Here the goal is a volume per atom of 9.9 Å³, to within 0.2 Å³, among 11 crystals that contain molybdenum. I did the calculations one by one with PET-OMat-S in UPET 0.3.1.

For each candidate I already had the mean atomic mass, shown in this table.

| candidate | structure | mean atomic mass (u) |
|---|---|---|
| Hf2TiMoN4 | P4mm | 69.6 |
| Mo2AlN | P6_3/mmc | 58.2 |
| TiMoSi4 | Amm2 | 42.7 |
| Ru3Mo3P2 | Pm | 81.6 |
| ZrHf2MoO8 | Amm2 | 56.0 |
| HfTiV2Mo8 | Pmm2 | 91.3 |
| HfTa2WMo2C6 | Pm | 82.3 |
| MoAs | Pnma | 85.4 |
| WMoO5 | Pmma | 51.4 |
| Ta3WMo2 | Amm2 | 153.1 |
| Ti3Mo2N5 | R-3m | 40.6 |

For crystals that contain molybdenum, earlier results show that those with a higher mean atomic mass mostly have a larger volume per atom, so I used that to guide the choice.

1. First I calculated Hf2TiMoN4 and got 10.9 Å³.
2. Since the value is too high, the next choice is Mo2AlN, whose mean atomic mass is lower at 58.2 u. The result is 12.9 Å³.
3. That result for Mo2AlN goes against the trend, so the mean atomic mass alone doesn't decide it. I continued from this point. With the value too high, the next candidate is Ti3Mo2N5, with a lower mean atomic mass (40.6 u). It yields 9.8 Å³.

This crystal is the one I was searching for.